The question is which pressure gives MgZn2O3 (P3m1) a mean nearest-neighbour distance of 1.9796 Å, within a tolerance of 0.0010 Å. Each step is a calculation with SevenNet-0, carried out in SevenNet 0.13.0. Runs are available at 0, 2, 4 and 6 GPa and at no other settings.

The search begins at 0 GPa, where the result is 1.9993 Å.

So far the result is too high. Physics offers a guide here: pressure usually brings the atoms closer together. Following that hint, the next run uses 4 GPa and yields 1.9792 Å.

That falls inside the tolerance, which brings the search to a close.